Maximum zone-centre phonon frequency without LO shift of YSc2N3 (C2/m) as a function of biaxial strain in the (001) plane

Aim: find the biaxial strain in the (001) plane at which YSc2N3 (C2/m) has a maximum zone-centre phonon frequency without LO shift of 613.7 cm⁻¹, within 0.8 cm⁻¹. Method: r2SCAN, run in the unnamed plane-wave code. The available settings are 0, +0.5, +1 and +1.5 %, and no others.

The first run, at 0 %, gives 625.2 cm⁻¹. Since the first run sat at the edge of the available settings and its value was too high, the remaining settings all lie on one side. Of these, +0.5 % is tried next and gives 619.5 cm⁻¹.

A straight line through the last two runs reaches the target at about +1.01 %. The nearest available setting, +1 %, gives 613.9 cm⁻¹. The result is within the tolerance. The search is complete after three runs.